We look among 9 crystals of space group Fm-3m for an elastic constant C11 of 150.50 GPa within 10.00 GPa, calculating one candidate after another with vdW-DF-cx in SIESTA 5.4.2. The table lists the mean nearest-neighbour distance of every candidate, as known from earlier calculations.

| candidate | mean nearest-neighbour distance (Å) |
|---|---|
| Rb2NaYF6 | 2.377 |
| Cs2NaYF6 | 2.404 |
| Cd6Mo | 2.963 |
| Zn6Mo | 2.672 |
| CaSiF6 | 1.787 |
| BaCaNb2O6 | 2.191 |
| BaSrNb2O6 | 2.200 |
| LaSc3 | 3.246 |
| BaNb2PbO6 | 2.207 |

Earlier results for crystals of space group Fm-3m show that those with a larger mean nearest-neighbour distance mostly have a lower elastic constant C11. This guides the choice.

The first candidate is LaSc3, with an elastic constant C11 of 55.93 GPa. Too low, hence Cd6Mo, with mean nearest-neighbour distance 2.963 Å, which is smaller. It gives 115.50 GPa. Linear estimate from the last two results: mean nearest-neighbour distance about 2.797 Å. Closest remaining: Zn6Mo at 2.672 Å, result 150.46 GPa. So this crystal is the one sought.